The target is a density of 4.7 g/cm³, with a tolerance of 0.4 g/cm³. The candidates are 15 crystals of two elements. The density comes from revPBE+D4 calculations in VASP, one crystal at a time.

The mean atomic mass is available for all candidates before the search. The list follows.

\begin{tabular}{lr}
\hline
candidate & mean atomic mass (u) \\
\hline
Ta2N (CdI2 type) & 125.30 \\
WC (Cmmm) & 97.93 \\
SnO (P4/nmm) & 67.35 \\
MnO2 (P-3m1) & 28.98 \\
HgTe (zinc blende) & 164.09 \\
SnO2 (Pa-3) & 50.24 \\
TaSe2 (CdI2 type) & 112.96 \\
NaH (rock salt) & 12.00 \\
Mg3Sb2 (P-3m1) & 63.29 \\
TiTe2 (CdI2 type) & 101.02 \\
PtSe2 (CdI2 type) & 117.67 \\
HfB2 (P6/mmm) & 66.70 \\
AlSn (WC type) & 72.85 \\
HgTe (rock salt) & 164.09 \\
CoO (rock salt) & 37.47 \\
\hline
\end{tabular}

Earlier data on crystals of two elements link the mean atomic mass to the density. A higher mean atomic mass there mostly means a higher density. This directs the search.

Starting with WC gives 14.4 g/cm³. Too high. NaH is chosen next for its lower mean atomic mass of 12.00 u. The result is 1.4 g/cm³. A linear estimate from the last two results gives a mean atomic mass of about 33.81 u. The closest remaining candidate is CoO, at 37.47 u. The result is 6.6 g/cm³. By a straight line through the last two results, the target lies at a mean atomic mass of about 28.16 u. Among those not yet calculated, MnO2 is closest, with 28.98 u. Its result is 4.6 g/cm³. That is close enough to 4.7 g/cm³. This crystal is the one looked for.